Search among antimony-doped crystals that contain selenium for a given change in volume per atom

Target: a change in volume per atom of 0.38 %, within 0.06 %. Candidates: 9 antimony-doped crystals that contain selenium. Method: r2SCAN in GPAW, one candidate at a time. Earlier calculations give the distance to the site's neighbours of every candidate. The values are listed below.

| candidate | crystal structure | defect | mean distance to neighbours (Å) |
|---|---|---|---|
| Cd2TeSe | P3m1 | Sb-doped, cell of 36 atoms | 2.761 |
| ZnAlAsSe | R3m | Sb-doped, cell of 28 atoms | 2.573 |
| Zn5CdSe3S3 | P3m1 | Sb-doped, cell of 36 atoms | 2.560 |
| Ge4Te3Se | Pm | Sb-doped, cell of 32 atoms | 2.749 |
| Mg2Pb4SeS5 | P3m1 | Sb-doped, cell of 36 atoms | 2.877 |
| SnSeS | C2 | Sb-doped, cell of 24 atoms | 2.727 |
| ZrSnSe2S2 | Cc | Sb-doped, cell of 24 atoms | 2.677 |
| Be3CdSeS3 | P3m1 | Sb-doped, cell of 32 atoms | 2.361 |
| Cd4Te3Se | R3m | Sb-doped, cell of 32 atoms | 2.771 |

For antimony-doped crystals that contain selenium, earlier results link the two properties. Those with a larger distance to the site's neighbours mostly have a smaller change in volume per atom. The next candidate is chosen on this basis. First we calculate Sb-doped Zn5CdSe3S3. The change in volume per atom is 2.13 %. This is too high. So a crystal with a larger distance to the site's neighbours is next: Sb-doped Mg2Pb4SeS5, with 2.877 Å. It gives -0.86 %. The last two results give a linear estimate: a distance to the site's neighbours of about 2.746 Å. Of the candidates left, Sb-doped Ge4Te3Se is closest, at 2.749 Å. It gives 0.35 %. The search is complete. This is the crystal it was looking for.